### Search among crystals of space group I4/m for a target maximum atomic spin moment

A maximum atomic spin moment of 1.79 μB, to within 0.05 μB, is the aim of a search among 11 crystals of space group I4/m. Candidates are calculated one at a time with PBE in CP2K. For each candidate, the volume per atom from earlier calculations is shown in the table.

```
candidate  volume per atom (Å³)
Sr2HfRuO6                 13.19
Ca2MnPbO6                 12.68
Sr2TiRuO6                 12.37
Sr2RuPbO6                 14.76
Sr2RuSnO6                 13.46
Li4MoO4                   10.72
Li4ReO4                   10.09
TiRuPb2O6                 12.64
Ca2TiRuO6                 11.68
Sr2NbRuO6                 12.98
RuSnPb2O6                 13.74
```

The choice is guided by earlier results for crystals of space group I4/m, in which those with a larger volume per atom mostly have a larger maximum atomic spin moment.

The search starts with TiRuPb2O6, giving 1.41 μB.

The value lies below the target. The next candidate, Sr2RuSnO6, has a larger volume per atom (13.46 Å³) and yields 1.48 μB.

Too low a value is obtained, so the search moves to a larger volume per atom. For RuSnPb2O6, with 13.74 Å³, the result is 1.46 μB.

For RuSnPb2O6, the value departs from the target against expectation. Evidently more than the volume per atom matters, and further candidates are calculated. As the value is too low, Sr2RuPbO6 is calculated next, its volume per atom being larger at 14.76 Å³. The result is 1.80 μB.

The target value of 1.79 μB is reached with this crystal, after four runs in total.